For Hf2Ti3N5 (Immm) we seek the biaxial strain in the (001) plane that brings its density to 9.20 g/cm³, allowing a tolerance of 0.02 g/cm³. The calculations are run with r2SCAN in VASP. We are restricted to the settings -1.6, -0.8, 0, +0.8 and +1.6 %, since runs are possible at these and at no others.

We begin at 0 % and obtain 9.10 g/cm³. As the current value is too low and stretching a crystal usually lowers its density, the search moves to −0.8 %. This gives 9.20 g/cm³. This lies within the tolerance, so we are finished after two runs.